Screening of films with (10-10) faces that contain fluorine with respect to electron affinity

The aim was to find which of 8 films with (10-10) faces that contain fluorine has an electron affinity of 0.930 eV to within 0.200 eV. Candidates were calculated one after another with GPAW at the HSE06@PBE level. The atomic positions and cell parameters had been optimized with PBEsol before these calculations were performed.

The following table lists the candidates together with their band gap, taken from earlier calculations.

```
candidate,crystal structure,film,band gap (eV)
LiAuF6(10-10),R-3,4.3 Å,2.4
SrCa2F6(10-10),P-3m1,10.2 Å,7.8
K2GeF6(10-10),P-3m1,19.5 Å,8.3
Ba3Cl5F(10-10),–,"14 Å, F at the surface",6.2
BaCa2F6(10-10),P-3m1,7.0 Å,7.9
LuF3(10-10),P-3m1,10.1 Å,9.2
Li2HfF6(10-10),P-31m,8.6 Å,9.7
GaF3(10-10),R-3c,7.2 Å,5.9
```

The choice of the next candidate was based on earlier results for films with (10-10) faces that contain fluorine, according to which a larger band gap is mostly accompanied by a smaller electron affinity. The search was started with Ba3Cl5F(10-10), giving 1.572 eV. As the value was too high, SrCa2F6(10-10) was taken next because of its larger band gap of 7.8 eV. A value of 1.199 eV was obtained. According to a linear estimate, the target corresponded to a band gap of about 9.0 eV. The next candidate was LuF3(10-10) (9.2 eV), which gave 1.868 eV. Contrary to expectation, the value obtained for LuF3(10-10) lies further from the target, showing that the band gap alone does not govern the outcome. The search was continued. A crystal with a larger band gap was required, since the result was too high. For Li2HfF6(10-10), with 9.7 eV, the calculation yielded 0.906 eV. With this value, the crystal sought was found, and no further candidates were examined.